The task is to find, among 15 point defects in crystals that contain platinum, a crystal whose change in volume per atom is -1.212 % within 0.100 %. I run PBE+D3(BJ) in VASP for one candidate after another. Earlier calculations give the distance to the site's neighbours for each candidate, as listed here.

```
candidate    crystal structure                      defect  mean distance to neighbours (Å)
PdPtTe2S2                   Pm  Br-doped, cell of 24 atoms                             2.60
TiPtS4                   P-3m1  Ga-doped, cell of 24 atoms                             2.46
PtTe2                CdI2 type                    16.7% Sb                             2.69
Pt4Te3Se5                 P3m1                    6.67% Bi                             2.75
PtSn3Se8                  P2/m  Sb-doped, cell of 24 atoms                             2.78
Pt2TeSeS2                 P3m1  Br-doped, cell of 24 atoms                             2.65
Zr2Pt3Se8S2              P-3m1   P-doped, cell of 45 atoms                             2.56
PdPtSe4                   P2/m   P-doped, cell of 24 atoms                             2.46
PtSnSeS3                    Pm   V-doped, cell of 24 atoms                             2.43
PtSeS                     P3m1  Bi-doped, cell of 24 atoms                             2.78
Pt2Te2SeS                 P3m1   P-doped, cell of 24 atoms                             2.47
Pt3Te4                    R-3m  Br-doped, cell of 28 atoms                             2.74
PtSnSe4                  P-3m1  Bi-doped, cell of 24 atoms                             2.99
PtTeSe                    P3m1  Sb-doped, cell of 27 atoms                             2.66
TiPtTe2Se2                P3m1                    8.33% Bi                             2.74
```

In earlier results for point defects in crystals that contain platinum, the distance to the site's neighbours and the change in volume per atom mostly rise together: a larger distance to the site's neighbours usually means a larger change in volume per atom. I let this guide the search.

The first candidate is Bi-doped PtSeS, and its change in volume per atom comes out as 3.204 %. Since the value is too high, I move to V-doped PtSnSeS3, whose distance to the site's neighbours is smaller at 2.43 Å. The result is -3.845 %. From a linear estimate through the last two results, I expect the target near a distance to the site's neighbours of 2.56 Å. The closest remaining candidate is P-doped Zr2Pt3Se8S2, at 2.56 Å. It yields -1.178 %. This is the crystal I was after, which ends the search.